## Finding the pressure that gives ZnCdO2 (P4/mmm) a target lattice parameter c

For ZnCdO2 (P4/mmm), the goal is a lattice parameter c of 4.4944 Å within 0.0050 Å, and PBEsol calculations in Quantum ESPRESSO 7.5 are used to find the pressure that achieves it. Because the runs could be performed only at 0, 3, 6 and 12 GPa, the search for the wanted value is restricted to these settings.

The search opens with a run at 12 GPa, which gives 4.4183 Å. The value so far was too low. Because pressure usually shortens the lattice parameters, the next run used 3 GPa, which gave 4.4850 Å. The direction was right, the distance not yet sufficient, so the next run at 0 GPa gives 4.5110 Å. The target of 4.4944 Å falls between the results for 0 GPa and 3 GPa, and since no setting lies between these two, the search stops here without success. Of the pair, 3 GPa comes closest, at 4.4850 Å. A linear estimate between the two gives about 1.9 GPa.